## Which of the crystals that contain zinc has the target formation energy?

This search covers 10 crystals that contain zinc. The goal is a formation energy of −0.814 eV/atom within 0.080 eV/atom, and we calculate candidates one at a time using PBE in SIESTA. Below is the volume per atom of each candidate, as found in earlier calculations.

```
candidate         structure  volume per atom (Å³)
Zn2Hg3Te4Se            Imm2                 31.72
Zn4PtTe4Se             P4mm                 25.04
Hf4ZnAl4Ga2Ag           P-1                 17.34
MgZn2Hg             Heusler                 17.58
ZnAlAu         half-Heusler                 18.71
Mg2ZnCdO4            P4/mmm                 11.14
ZnCd2                I4/mmm                 19.94
Zn3CdO4               Pm-3m                 11.06
NaZn2TlF6              Pmm2                 14.21
MgZn3S4               Pm-3m                 17.12
```

In earlier results for crystals that contain zinc, the ones whose volume per atom is larger mostly have a formation energy that is higher, so the volume per atom is a useful guide here.

Our first calculation is for Zn4PtTe4Se and gives 0.016 eV/atom. Being too high, this points towards a smaller volume per atom. The candidate ZnAlAu, with a volume per atom of 18.71 Å³, gives −0.291 eV/atom. The value lies above the target, and MgZn3S4, whose volume per atom of 17.12 Å³ is smaller, is tried next. The result is −0.822 eV/atom. With that, the crystal we were after is found, after three runs.